A target volume per atom among crystals that contain chromium

This record follows a search through 15 crystals that contain chromium for a volume per atom of 14.4 Å³, within 0.5 Å³. Each candidate is calculated in turn with PBE, using VASP.

Before the search, we already know the mean atomic mass of each candidate, as listed below.

```
candidate	mean atomic mass (u)
Ta3Cr8Al (P3m1)	82
ZrCrN2 (P4/mmm)	43
HfTaCr4 (P6_3/mmc)	95
Cr6Pb5BC (Amm2)	105
CrB4 (Pnnm)	19
Cr4AlGa3Co8 (R-3m)	57
ZrCrSi (Pnma)	57
Er3CrBeS7 (P6_3)	66
ZrCr2Pd9 (I4/mmm)	96
CrTeC (Pmn2_1)	64
Cr3GeB (I4/mcm)	48
CrAgSe2 (R3m)	79
Er3CrRh2 (Fd-3m)	127
Y3Cr13B2 (P6/mmm)	54
Mg2CrB6 (P6/mmm)	18
```

For crystals that contain chromium, earlier results suggest that a higher mean atomic mass usually comes with a larger volume per atom, and the search follows this.

Starting with ZrCrN2, we obtain 10.9 Å³. Since the value falls short of the target, Er3CrBeS7 was taken next because of its higher mean atomic mass of 66 u. The result is 19.5 Å³. A straight line through the last two results puts the target at a mean atomic mass of about 52 u. Of the remaining candidates, Y3Cr13B2 comes nearest (54 u), and it gives 13.9 Å³. The target of 14.4 Å³ is met by Y3Cr13B2, at 13.9 Å³, after three runs.